Search for the biaxial strain in the (0001) plane that gives Al3Ni (R-3m) a target density

At which biaxial strain in the (0001) plane does Al3Ni (R-3m) have a density of 4.13 g/cm³? A deviation of up to 0.01 g/cm³ is accepted. The search uses EAM calculations run in LAMMPS. The set of accessible settings is limited to -1.5, -0.75, 0, +0.75 and +1.5 %.

A first run at 0 % gives 4.10 g/cm³.

The last result was too low. It follows from physics that stretching a crystal usually lowers its density. The search accordingly proceeds to -0.75 %. The run gives 4.13 g/cm³.

This value is within the tolerance around the target of 4.13 g/cm³. The search is complete after two runs.